Among 10 crystals of space group Pmn2_1, we seek one with a minimum optical phonon frequency of 82.2 cm⁻¹ to within 4.0 cm⁻¹, calculating the minimum optical phonon frequency with PET-OMat-S in UPET for one candidate at a time.

Earlier calculations provide the bulk modulus for every candidate, as summarised in the following table.

| candidate | bulk modulus (GPa) |
|---|---|
| Cr2AsP | 106.15 |
| CuAg2Sn | 81.19 |
| Ir2SiGe | 190.36 |
| FeCoN | 224.79 |
| MnCoP2 | 172.16 |
| CoAuSi2 | 144.85 |
| Ag2As2PBr | 36.42 |
| AlNiPdBi | 103.13 |
| TiNiSiGe | 131.96 |
| CoPtSi2 | 181.89 |

In the case of crystals of space group Pmn2_1, earlier work shows that a higher bulk modulus is largely associated with a higher minimum optical phonon frequency, and the search is steered accordingly. We begin with TiNiSiGe, for which the minimum optical phonon frequency is 72.8 cm⁻¹. As this falls short of the target, a crystal with a higher bulk modulus is chosen next: CoAuSi2, with 144.85 GPa, which gives 55.2 cm⁻¹. The calculation for CoAuSi2 runs against the rule of thumb, moving away from the target, so the bulk modulus cannot be the only guide. We continue with the remaining candidates. With the value too low, a higher bulk modulus is sought, and CoPtSi2 (181.89 GPa) is selected. It returns 83.3 cm⁻¹. As this matches the target within the tolerance, the crystal sought has been found and the search terminates.